Using SCAN in VASP, I calculate the mean nearest-neighbour distance of one candidate at a time until one of 8 crystals of two elements reaches 1.882 Å, within 0.060 Å. As a guide, here is the known mean atomic mass of each candidate.

\begin{tabular}{lr}
\hline
candidate & mean atomic mass (u) \\
\hline
TaW (Cmme) & 182 \\
KI (rock salt) & 83 \\
TiN (R3m) & 31 \\
Cs2O (Pnnm) & 94 \\
Ge5Pb (P2\_1) & 95 \\
TiCu (P4/nmm) & 56 \\
SiO2 (rutile) & 20 \\
YPb3 (Cu3Au type) & 178 \\
\hline
\end{tabular}

Among crystals of two elements, a higher mean atomic mass mostly goes with a larger mean nearest-neighbour distance, as earlier results show. This tells me which candidate to try.

1. My first calculation is for YPb3, and it gives 3.422 Å.
2. To bring the value down, I go to a crystal with a lower mean atomic mass: TiN (31 u). It gives 2.091 Å.
3. Since the value is too high, I choose a crystal with a lower mean atomic mass, namely SiO2 at 20 u. Its result is 1.760 Å.

The search ends without a match. The rule that guided it, together with the results so far, places the wanted mean atomic mass between 20 u and 31 u, and I have no untried candidate in that interval. Of the crystals I computed, SiO2 came closest at 1.760 Å.